To find where the longitudinal speed of sound of SrGaGeH (P3m1) comes to 4.46 km/s, within 0.02 km/s, we vary the biaxial strain in the (0001) plane and calculate each setting with PBEsol in Quantum ESPRESSO. We can compute the crystal only at 0, +0.5, +1 and +1.5 %.

At 0 %, the calculation returns 4.60 km/s.

No setting lies past the first one, and that first run gives a value that is too high. The search therefore turns to the remaining side and tries +1 %, which produces 4.51 km/s.

A straight line through the last two runs reaches the target at about +1.56 %. The nearest available setting is +1.5 %, and it gives 4.43 km/s.

Neither +1 % nor +1.5 % hits the target within the tolerance, although these neighbouring settings bracket 4.46 km/s. The closest result belongs to +1.5 %, at 4.43 km/s. Drawing a straight line between the two gives an estimate of about +1.31 % for where the target lies.